I looked for the pressure at which the change in volume per atom of KTi2BiO6 (Fm-3m) hits -4.157 % (tolerance 0.100 %), using PBE in Quantum ESPRESSO. Runs are only available at 2, 4, 6 and 8 GPa.

Starting at 4 GPa: -2.158 %. That is too high, and one run doesn't tell which way to go, so I tried 2 GPa: -1.107 %. The last two runs, joined by a straight line, put the target near 7.8 GPa. The closest available, 8 GPa, gives -4.092 %. This is within the tolerance, and the search is done.